## Selecting from crystals of space group I4mm by elastic constant C12

Calculations with PET-MAD-S 1.6 in UPET 0.3.1, one candidate at a time, are to find which of 8 crystals of space group I4mm has an elastic constant C12 of 210 GPa within 5 GPa.

Earlier calculations give the mean nearest-neighbour distance of each candidate, as listed in the table below.

\begin{tabular}{lr}
\hline
candidate & mean nearest-neighbour distance (Å) \\
\hline
WSiGe & 2.622 \\
LaIrPb3 & 2.785 \\
ZrHf2C2N & 2.294 \\
Ba4BiSb & 3.550 \\
ZrHfCu & 2.812 \\
W2MoSi5Ge & 2.592 \\
SrZnSi3 & 2.646 \\
ZrHfNbN3 & 2.214 \\
\hline
\end{tabular}

In crystals of space group I4mm, as earlier results show, the elastic constant C12 mostly falls as the mean nearest-neighbour distance rises, being lower where the mean nearest-neighbour distance is larger, and the choice follows this.

1. First, Ba4BiSb is calculated, giving 9 GPa.
2. Since the result is too low, ZrHf2C2N is taken next, with its smaller mean nearest-neighbour distance of 2.294 Å. It gives 151 GPa.
3. This result is too low, so a crystal with a smaller mean nearest-neighbour distance is taken next: ZrHfNbN3, with a mean nearest-neighbour distance of 2.214 Å. It gives 208 GPa.

The result meets the target of 210 GPa within the tolerance, so this is the crystal sought.